Among 11 crystals of space group P6/mmm, we seek one with a mean nearest-neighbour distance of 2.111 Å within 0.030 Å. The mean nearest-neighbour distance is calculated for one candidate at a time with PBE in GPAW. For every candidate, the mean atomic mass is available beforehand and is summarized in the table.

```
candidate	mean atomic mass (u)
MoP2	52.63
NbB2	38.18
YZn5	69.30
CaZrNi6Si4	49.65
LaRu3Si2	83.05
WSe3	105.19
Cs2Zn3SN2	65.25
Cs2Cd3SeN2	88.75
Cd	112.41
LaGa3Pd2	93.49
KAs4IO6	46.81
```

For crystals of space group P6/mmm, prior data suggest that the mean atomic mass and the mean nearest-neighbour distance rise together: a higher mean atomic mass mostly coincides with a larger mean nearest-neighbour distance. This relation is used to guide the search.

The initial candidate, CaZrNi6Si4, returns a mean nearest-neighbour distance of 2.432 Å.

The value lies above the target. The next candidate, NbB2, has a lower mean atomic mass of 38.18 u and gives 2.010 Å.

From a straight line through the last two results, a mean atomic mass of about 40.93 u is expected to meet the target. The remaining candidate nearest to this is KAs4IO6, at 46.81 u, giving 2.114 Å.

Its result meets the target of 2.111 Å, so this is the crystal that was looked for.